Finding the pressure that gives GaNi2Ru (Heusler) a chosen lattice parameter a

At which pressure does the lattice parameter a of GaNi2Ru (Heusler) come to 5.837 Å, within 0.008 Å? Calculations with PBE in Quantum ESPRESSO 7.5 answer this. Runs are available only at the following settings: 0, 4, 8 and 12 GPa.

The search starts at 0 GPa, which gives 5.859 Å. At this point the value is too high. We know that pressure usually shortens the lattice parameters. Following that, the next choice is 8 GPa, and the result is 5.783 Å. A straight line through the last two runs reaches the target at about 2.3 GPa. The nearest available setting is 4 GPa, which gives 5.817 Å. The search ends without a match. Settings 0 GPa and 4 GPa are neighbours, and the target of 5.837 Å falls between their results, yet both miss the tolerance. The nearer one is 4 GPa, which gives 5.817 Å. Drawing a straight line between the two results puts 5.837 Å at roughly 2.1 GPa.